Search among films with (10-11) faces that contain oxygen for a given ionisation energy

Target: an ionisation energy of 7.108 eV ± 0.050 eV. Candidates: 8 films with (10-11) faces that contain oxygen. Method: PBE, the unnamed code, one candidate per run.

The table below lists the band gap of each candidate, taken from earlier calculations.

```
candidate          crystal structure                    film  band gap (eV)
Al2O3(10-11)                    R-3c                   6.0 Å           4.85
TiO2(10-11)                   P3_121                   3.9 Å           2.64
TiNiO3(10-11)                    R-3                   8.4 Å           0.42
Li2Nb2SeO5(10-11)                  –  9 Å, Se at the surface           2.11
Na2Nb2SeO5(10-11)                  –  9 Å, Se at the surface           2.46
Li2Nb2SO5(10-11)                   –   9 Å, S at the surface           2.48
NaNbO3(10-11)                    R-3                  13.4 Å           3.85
Na2Nb2SO5(10-11)                   –   9 Å, S at the surface           2.82
```

Earlier work on films with (10-11) faces that contain oxygen shows that a larger band gap is mostly found together with a higher ionisation energy, and this is used to direct the search.

First to be calculated is Na2Nb2SeO5(10-11), with 6.216 eV. The result falls short of the target. The next candidate therefore has a larger band gap: Al2O3(10-11) (4.85 eV), which gives 8.066 eV. On a linear estimate the target corresponds to a band gap of about 3.61 eV. Among those left, NaNbO3(10-11) lies closest with 3.85 eV. Its result is 6.499 eV. Search concluded without a match. On the results so far and the selection rule, the sought crystal should have a band gap between 3.85 eV and 4.85 eV, yet none of the remaining candidates falls within that interval. The closest value obtained was that of NaNbO3(10-11), at 6.499 eV.